# Which strain along [1-100] under uniaxial stress gives CaSb2O6 (P-31m) the band gap we want?

The goal is to find the strain along [1-100] under uniaxial stress that brings the band gap of CaSb2O6 (P-31m) to 5.530 eV, with a tolerance of 0.010 eV. Each run is a GLLB-SC calculation in GPAW. For the geometry, we used structures that had already been relaxed with PBEsol. You can only run the calculation at the following settings: 0, +0.75, +1.5 and +2.25 %.

The calculation at 0 % comes out at 5.592 eV. With +1.5 %, the next run gives 5.464 eV. This is the only direction left, because the first run used the last setting at one end of the range and its value was too high.

The linear estimate from the last two runs is about +0.73 %. Of the available settings, +0.75 % is nearest. It gives 5.529 eV. We are within the tolerance now, so the search stops here after three runs.

The table gives the complete set of runs described above, from first to last.

```
strain (%)  band gap (eV)
0                   5.592
1.5                 5.464
0.75                5.529
```